The pressure at which the minimum optical phonon frequency of Ti2ZnSn (Pmmm) reaches 109.0 cm⁻¹, within 0.5 cm⁻¹, was sought by calculations at the PET-OMat-S level with UPET. The accessible settings are restricted to 0, 1.5, 3, 4.5 and 6 GPa, and no runs are possible at any other value.

The search was started at 0 GPa. The result was 106.0 cm⁻¹. A value below the target was obtained in the first run, which used a setting at one end of the range. The search is therefore continued on the one remaining side, with 3 GPa. The result is 111.7 cm⁻¹.

The last two results, joined by a straight line, place the target at about 1.6 GPa. At 1.5 GPa, the nearest setting available, 109.2 cm⁻¹ was obtained. The tolerance is met, and the search is concluded with three runs in total.